At what biaxial strain in the (0001) plane is the density of LiO (P6_3/mmc) equal to 2.273 g/cm³, within 0.006 g/cm³? We settle this with r2SCAN calculations in GPAW. Only the settings -1.5, -0.75, 0, +0.75 and +1.5 % can actually be computed here.

Our first calculation is at 0 %, and it gives 2.323 g/cm³. So far the result is too high. We know that stretching a crystal usually lowers its density. That points us to +1.5 %, and this run gives 2.259 g/cm³.

The runs at 0 % and +1.5 % fall on either side of the target. A run at +0.75 %, in between, gives 2.290 g/cm³. So the search ends without a match. Between +0.75 % and +1.5 % the result crosses 2.273 g/cm³, yet both results miss the tolerance. We report +1.5 %, which gives 2.259 g/cm³, as the closest. A linear estimate puts the target at about +1.16 %.